## Finding a crystal with a given net spin moment per atom among crystals that contain phosphorus

In this example we search among 13 crystals that contain phosphorus. The goal is a net spin moment per atom of 4.703 μB, within 0.100 μB. We run PBE+U calculations in VASP, one candidate after another.

For each candidate, the volume per atom has been calculated before. These values are collected below.

```
candidate    structure  volume per atom (Å³)
Cs2NiP2O7           Cc                 19.67
Gd5Ga2P           Amm2                 26.08
RbFeP3O9            R3                 16.66
Fe2P3O10        P2_1/m                 12.01
Ni3PO7             R3m                 11.69
Li3FeP2O8       P2_1/m                 10.22
Cr3PO7             R3m                 12.07
Eu2Cu3As2P2       Ibam                 19.50
CrP3O9              Cc                 14.13
MnPdP2O7          C2/c                 14.22
Gd2TlP2         Cmc2_1                 24.45
Gd2Al2Pt6P        Amm2                 17.87
LiVPO5            Aem2                 11.44
```

Here is a useful pattern from earlier results. Among crystals that contain phosphorus, the net spin moment per atom is mostly larger when the volume per atom is larger. This guides the search.

1. We start with Li3FeP2O8. The calculation gives 0.000 μB.
2. This result is too low. So we pick a crystal with a larger volume per atom. We choose Gd5Ga2P, whose volume per atom is 26.08 Å³. It gives 4.756 μB.

This crystal is the one we wanted. The search ends after two runs.